Among 13 crystals that contain nickel, one with a shear modulus of 69 GPa, within 1 GPa, was sought. Each candidate was calculated in turn with MEAM in LAMMPS 22 Jul 2025. The volume per atom of each candidate was known from earlier calculations and is listed below.

| candidate | volume per atom (Å³) |
|---|---|
| Fe4Ni (C2/m) | 11.663 |
| Fe2Co3Ni3 (Pmmm) | 11.270 |
| Ni2Pd (P6_3/mmc) | 12.776 |
| FeCoNi (P3m1) | 11.298 |
| FeCo2Ni (P4/mmm) | 11.221 |
| Mn3Co2Ni7 (Pmmm) | 11.275 |
| MnFeNi (I4mm) | 11.774 |
| Mn2FeCo3Ni6 (Pmm2) | 11.263 |
| MnFeCoNi5 (P4/mmm) | 11.287 |
| Ni7Pd (Pmmm) | 11.499 |
| Fe7Co6Ni (P2/m) | 11.643 |
| Fe4Co3Ni (Cmmm) | 11.620 |
| Ti3Ni5 (Amm2) | 12.828 |

Candidates were chosen using a trend seen in earlier results for crystals that contain nickel, where a larger volume per atom mostly came with a lower shear modulus. The search started from Mn3Co2Ni7, which gave 73 GPa. This was too high, so a crystal with a larger volume per atom came next: Ni7Pd, with a volume per atom of 11.499 Å³. It gave 82 GPa. Ni7Pd did not follow the rule of thumb, and its result lay further from the target. The volume per atom was thus not all that counted, and the search went on. Since the value was too high, MnFeNi was calculated next, as its volume per atom of 11.774 Å³ was larger. The result was 54 GPa. A linear estimate from the last two results placed the target near a volume per atom of 11.627 Å³. The closest remaining candidate was Fe4Co3Ni, at 11.620 Å³, which gave 69 GPa. With this, the crystal matching 69 GPa had been found, after four runs.